### Finding the pressure at which Ti2SiGe (Pmmm) reaches a target density

To find the pressure that gives Ti2SiGe (Pmmm) a density of 5.86 g/cm³ (within 0.04 g/cm³), I ran a series of PBEsol calculations in Quantum ESPRESSO. Only the following settings can be run: 0, 5, 10 and 20 GPa.

The first run, at 0 GPa, gives 5.49 g/cm³. The value so far is too low. Since pressure raises the density, the next setting to try is 5 GPa, which gives 5.70 g/cm³. A linear estimate based on the last two runs suggests 8.8 GPa. The closest setting is 10 GPa, and the calculation there gives 5.88 g/cm³. This is within tolerance. The answer is 10 GPa, with 5.88 g/cm³ against the target of 5.86 g/cm³, found in three runs.